**MnFeNi2 (Pmmm): finding the biaxial strain in the (100) plane that gives the wanted volume per atom**

At which biaxial strain in the (100) plane does the volume per atom of MnFeNi2 (Pmmm) come to 11.6 Å³, within 0.1 Å³? We run PBE calculations in SIESTA to find out. At present the workflow accepts just the settings -2, -1, 0, +1 and +2 %.

At 0 %, the first calculation yields 11.9 Å³. The result so far is too high. Since stretching a crystal usually gives it more volume, the search moves to -2 %, which gives 11.6 Å³. The result matches 11.6 Å³ within the tolerance, and the search stops after two runs.